**Determination of the strain along [001] under uniaxial stress that gives AlFeCo2 (Heusler) the required density**

The aim is to find the strain along [001] under uniaxial stress at which the density of AlFeCo2 (Heusler) reaches 7.357 g/cm³, within 0.005 g/cm³. This is determined by calculations with r2SCAN in the unnamed plane-wave code. Runs can be carried out at -3.6, -2.4, -1.2 and 0 % only.

A first calculation is carried out at -1.2 %. It gives 7.384 g/cm³. At this stage the result is too high. It is known that stretching a crystal usually lowers its density. The search therefore moves to 0 %, where the calculated value is 7.356 g/cm³. As this lies within the tolerance, the search terminates here. The setting at which the value would equal 7.357 g/cm³ exactly is, by interpolation, about -0.04 %.